### Screening crystals of space group C2/m by band gap

We look for a crystal among 12 crystals of space group C2/m with a band gap of 0.74 eV, to within 0.08 eV. Each candidate is calculated separately, using PBE in VASP. We did not relax the structures with the same method: that step was done with r2SCAN.

The following table gives the known mean atomic mass of each candidate.

```json
[
  {"candidate": "TiRu3O8", "mean atomic mass (u)": 39.92},
  {"candidate": "WSiGe", "mean atomic mass (u)": 94.85},
  {"candidate": "YGa6InN8", "mean atomic mass (u)": 45.88},
  {"candidate": "ZrHfGe2O8", "mean atomic mass (u)": 45.25},
  {"candidate": "Pb4TeSeS2", "mean atomic mass (u)": 137.44},
  {"candidate": "W6Mo", "mean atomic mass (u)": 171.28},
  {"candidate": "In2O3", "mean atomic mass (u)": 55.53},
  {"candidate": "PbSbS2Br", "mean atomic mass (u)": 94.60},
  {"candidate": "Sc4AlGaN6", "mean atomic mass (u)": 30.05},
  {"candidate": "ZrHfSi2O8", "mean atomic mass (u)": 37.82},
  {"candidate": "SiGeSn2O8", "mean atomic mass (u)": 38.84},
  {"candidate": "TaW6", "mean atomic mass (u)": 183.43}
]
```

To choose the next candidate, the workflow relies on earlier results for crystals of space group C2/m: in these, a higher mean atomic mass mostly comes with a smaller band gap.

The search begins with ZrHfSi2O8, whose band gap is 2.66 eV.

That is too high, so the next candidate has a higher mean atomic mass: Pb4TeSeS2, with 137.44 u. It gives 0.52 eV.

The result is below the target. We move to a crystal with a lower mean atomic mass, WSiGe at 94.85 u, and obtain 0.00 eV.

The result for WSiGe does not follow the rule of thumb and moves away from the target. We keep in mind that the mean atomic mass is not the only factor and go on. Since the value is too low, we pick In2O3, whose mean atomic mass is lower at 55.53 u. The calculation gives 0.70 eV.

That settles it after four runs: this crystal is the one we were looking for.